Minimum direct gap target across crystals of space group R-3m

Search across 8 crystals of space group R-3m. Target minimum direct gap: 1.9 eV ± 0.1 eV. Each candidate is run with PBEsol in SIESTA 5.4.2. Earlier calculations supply mean nearest-neighbour distance for all candidates, listed below.

```
candidate  mean nearest-neighbour distance (Å)
MgSnSe2                                 2.8374
BiOF                                    2.3734
InTlS2                                  2.7778
LiSbTe2                                 3.0119
KAuF6                                   2.0469
LiLuO2                                  2.2380
NaInS2                                  2.7122
NaAlO2                                  2.0458
```

For crystals of space group R-3m, a larger mean nearest-neighbour distance has mostly gone with a smaller minimum direct gap in earlier results. That trend steers the selection. Starting point MgSnSe2, result 0.5 eV. The result is below target, so BiOF, with a smaller mean nearest-neighbour distance of 2.3734 Å, is next. It gives 2.8 eV. Result too high. Next candidate NaInS2, mean nearest-neighbour distance 2.7122 Å, larger than before. Result 1.9 eV. Match found after three runs: this is the crystal that was sought.